Among 14 crystals of space group Cm, we want one whose density is 6.2 g/cm³, within 0.2 g/cm³. The density comes from rVV10 calculations in the unnamed code, one crystal at a time.

Below is the mean atomic mass of each candidate. These values are already known.

| candidate | mean atomic mass (u) |
|---|---|
| Bi2Te2Se | 150.43 |
| WMoTe4 | 131.70 |
| Nb2W2MoS10 | 64.67 |
| ZrTiSe2S2 | 60.19 |
| W2Mo3Se7S3 | 86.97 |
| Sb4Te5Se | 120.40 |
| WTeSe | 130.14 |
| GaB2PN2 | 25.06 |
| CuSnO2 | 53.56 |
| Hg3BiSbS2Cl8 | 85.35 |
| W4Te5Se3 | 134.19 |
| BiSb5Te6Se3 | 121.35 |
| MoSnSe2S2 | 72.79 |
| In2B4AsN5 | 34.82 |

Among crystals of space group Cm, the density is mostly higher where the mean atomic mass is higher. This is known from earlier results. We choose candidates with it in mind. Candidate 1 is WTeSe. We get a density of 9.0 g/cm³. This is too high. So we pick a crystal with a lower mean atomic mass: Nb2W2MoS10, with 64.67 u. It gives 5.7 g/cm³. We draw a straight line through the last two results. It points to a mean atomic mass of about 74.59 u. The closest remaining crystal is MoSnSe2S2 (72.79 u). Its result is 5.1 g/cm³. The rule of thumb fails for MoSnSe2S2. Its result moved away from the target. So the mean atomic mass alone does not decide it. We go on. As the result falls short of the target, the next candidate has a higher mean atomic mass. Hg3BiSbS2Cl8 (85.35 u) yields 5.2 g/cm³. The result is too low, so we go to a higher mean atomic mass. The next candidate is Sb4Te5Se (mean atomic mass 120.40 u). We get 6.0 g/cm³. The search ends here, after five runs. This is the crystal we looked for.